# Screening of crystals that contain aluminium for a specified minimum direct gap

Among 16 crystals that contain aluminium, the crystal with a minimum direct gap of 0.98 eV, within 0.20 eV, was searched for by calculating candidates individually with HSE06 in VASP.

Prior calculations have established the mean nearest-neighbour distance of all the candidates, and we summarise them as follows.

| candidate | mean nearest-neighbour distance (Å) |
|---|---|
| AlCd2AgTe4 (I-42m) | 2.707 |
| Sc3AlN4 (Cmmm) | 2.174 |
| AlAg2BSe4 (I-4) | 2.263 |
| AlCd2AgS4 (I-42m) | 2.372 |
| Al3CuAs2Se2 (P-4m2) | 2.437 |
| AlWO4 (C2/m) | 1.898 |
| AlB2N3 (P-4m2) | 1.657 |
| AlHgSbSe (R3m) | 2.547 |
| InAlSb2 (P3m1) | 2.714 |
| AlCd2AgSe4 (I-42m) | 2.498 |
| AlAuHg2S4 (I-42m) | 2.375 |
| Al3B3SbP2N3 (P31m) | 1.794 |
| Al8Ga2Sb5AsP4 (C2) | 2.479 |
| Ba2TaAlO6 (Fm-3m) | 2.145 |
| Al2O3 (R-3c) | 1.854 |
| Al6AsN5 (P31m) | 1.934 |

In previous work on crystals that contain aluminium, crystals with a larger mean nearest-neighbour distance were found for the most part to have a smaller minimum direct gap. This observation informed the order in which candidates were examined. AlWO4 was calculated first, with a minimum direct gap of 2.42 eV. The result lies above the target. The next candidate, Ba2TaAlO6, has a larger mean nearest-neighbour distance (2.145 Å) and gave 5.19 eV. Against expectation, Ba2TaAlO6 took the value further from the target. The mean nearest-neighbour distance therefore does not determine the outcome on its own, and the search proceeded. With the result above the target, the search moved to InAlSb2, whose mean nearest-neighbour distance is larger at 2.714 Å, and obtained 1.08 eV. This crystal thus satisfies the target of 0.98 eV and concludes the search.